**A search over the biaxial strain in the (110) plane for a wanted minimum direct gap of Mg2GeO4 (spinel)**

At which biaxial strain in the (110) plane does the minimum direct gap of Mg2GeO4 (spinel) reach 2.89 eV, within 0.02 eV? This is answered by calculations with PBEsol in VASP. We can perform runs at -1, 0, +1 and +2 %, but at no other settings.

At 0 %, the starting point, the calculation gives 3.23 eV. The result exceeds the target. With only one run the direction is unclear, so +2 % is tried as a second point and gives 2.89 eV. With this the target of 2.89 eV is met within the tolerance, and the search is complete.